# Finding a target effective electron mass among crystals that contain gallium

Among 9 crystals that contain gallium, one with an effective electron mass of 0.032 mₑ, within 0.008 mₑ, was sought. Each candidate was calculated in turn with PBEsol in VASP 6.6.1. Values of the band gap were available from earlier calculations for all candidates. They are collected in the table below.

<table>
<tr><th>candidate</th><th>band gap (eV)</th></tr>
<tr><td>ScGa3In2N6 (P3m1)</td><td>0.67</td></tr>
<tr><td>Sc2Ga3InN6 (P-3m1)</td><td>1.38</td></tr>
<tr><td>YGa4N5 (R-3m)</td><td>0.62</td></tr>
<tr><td>Y2ScGaN4 (R3m)</td><td>0.49</td></tr>
<tr><td>Na2Ga2SiGe3O12 (P1)</td><td>3.16</td></tr>
<tr><td>Al2GaIn2Sb5 (Cm)</td><td>0.34</td></tr>
<tr><td>ScAl2GaS6 (R3)</td><td>1.40</td></tr>
<tr><td>AlGa4BP6 (Cm)</td><td>0.52</td></tr>
<tr><td>Li3GaIn2O6 (C2/m)</td><td>2.65</td></tr>
</table>

In earlier results for crystals that contain gallium, those with a larger band gap mostly also had a larger effective electron mass, and this trend guided the search.

The first candidate was Na2Ga2SiGe3O12, with an effective electron mass of 0.348 mₑ. This was too high, so a crystal with a smaller band gap came next: ScGa3In2N6, with a band gap of 0.67 eV. It gave 0.141 mₑ. To bring the value down, a smaller band gap was needed. Al2GaIn2Sb5, with a band gap of 0.34 eV, came next and gave 0.026 mₑ. This crystal met the target of 0.032 mₑ and was therefore the one sought.